## Tuning the band gap of LiNbO3 (R-3c) by pressure

Using CP2K with PBE, we change the pressure for LiNbO3 (R-3c) until its band gap lies within 0.010 eV of 2.641 eV. Runs can be done only at 0, 4, 8 and 16 GPa.

We start at 0 GPa and obtain 2.394 eV. With the starting setting at one end of the range giving too low a value, all remaining candidates lie on one side. Running 8 GPa gives 2.555 eV. The linear estimate from the last two runs is about 12.3 GPa, so the next run is at 16 GPa, the closest available setting: 2.639 eV. The result is close enough to 2.641 eV, and the search ends here.